Matching a wanted mean nearest-neighbour distance within a set of crystals of space group P2_1/c

Among 9 crystals of space group P2_1/c, a crystal with a mean nearest-neighbour distance of 2.0501 Å, within 0.0200 Å, is sought. The candidates are calculated individually with CHGNet 0.3.0 in the chgnet package. The table below gives the known mean atomic mass for every candidate.

```
candidate  mean atomic mass (u)
La2MgTiO6                    45
HfTiSi2                      71
ZrHfO4                       56
LaCuTeS                      91
TiO2                         27
Ca2VSbO6                     35
HfO2                         70
Ca2VInO6                     34
CrF2                         30
```

Earlier results for crystals of space group P2_1/c show that those with a higher mean atomic mass mostly also have a larger mean nearest-neighbour distance. This relation guides the choice of the next candidate.

The first candidate is HfTiSi2, with a mean nearest-neighbour distance of 2.5089 Å.

The result is too high, so a crystal with a lower mean atomic mass is taken next: TiO2, with a mean atomic mass of 27 u. It gives 1.8859 Å.

From the last two results, a straight line indicates a mean atomic mass of roughly 39 u. Ca2VSbO6, whose mean atomic mass of 35 u is nearest among those left, gives 2.0648 Å.

This is the crystal that was sought, and the search ends here.